I looked for a crystal among 12 films that contain tellurium whose electron affinity is 3.8 eV to within 0.1 eV, computing one at a time with HSE06 in VASP. Relaxation was done separately, with PBE.

Earlier calculations give the band gap of each candidate:

| candidate | crystal structure | film | band gap (eV) |
|---|---|---|---|
| Mg2TeS(010) | Cm | 10.8 Å | 3.117 |
| Cd5Te3Se2(010) | Cm | 4.6 Å | 2.705 |
| PbTe(001) | rock salt | 19.7 Å | 1.541 |
| Ge5Te3SeS(010) | Cm | 6.2 Å | 1.121 |
| La2TeO2(101) | I4/mmm | 3.9 Å | 2.602 |
| Li2Ga2TeSe3(11-20) | – | 8 Å, Te at the surface | 2.129 |
| ZnTe(110) | zinc blende | 6.6 Å | 2.437 |
| Mg4TeSe3(11-20) | R3m | 10.8 Å | 2.987 |
| Sn3Te2Se(11-20) | P-3m1 | 4.5 Å | 1.472 |
| Cd3TeSeS(11-20) | P3m1 | 6.6 Å | 2.319 |
| SnPbTe2(11-20) | R-3m | 9.2 Å | 1.183 |
| Ru2Sb2TeS(001) | P2_1 | 12.0 Å | 0.154 |

Going by past results for films that contain tellurium, those with a larger band gap mostly show a smaller electron affinity, and the candidate is chosen accordingly.

First up: Sn3Te2Se(11-20), giving 3.6 eV. Too low. A smaller band gap should help, so the next candidate is SnPbTe2(11-20), with a band gap of 1.183 eV. It gives 3.8 eV. It matches 3.8 eV, which ends the search after two runs.